For Na3SbO4 (P-43n), the biaxial strain in the (111) plane is varied until the calculated mean nearest-neighbour distance equals 2.0685 Å within 0.0003 Å. All runs use PBEsol in VASP. Calculations are available only at the settings -2, -1, 0, +1 and +2 %.

The first run, at −1 %, gives 2.0647 Å.

The value so far is too low. Since stretching a crystal usually moves its atoms apart, the next run used +1 %, which gave 2.0683 Å.

This is close enough to the target of 2.0685 Å, and the search stops.